In this exercise we ask at which biaxial strain in the (0001) plane the minimum direct gap of Ga2In2Se3S (P3m1) reaches 0.77 eV, within 0.02 eV. We answer the question with PBE+D3(BJ) calculations in the unnamed plane-wave code. Keep in mind that runs are available only at -2, -1, 0, +1 and +2 %, so the answer has to be one of these values.

At 0 %, where we start, the calculation gives 0.41 eV. This is too low, and from a single run we cannot tell which way to go, so we make a second run at -1 %. It gives 0.58 eV. Fitting a straight line through the last two runs, we expect the target at about -2.1 %, so the next run is at -2 %, the nearest possible setting. It gives 0.77 eV. This meets the target of 0.77 eV within the tolerance, and the search is complete.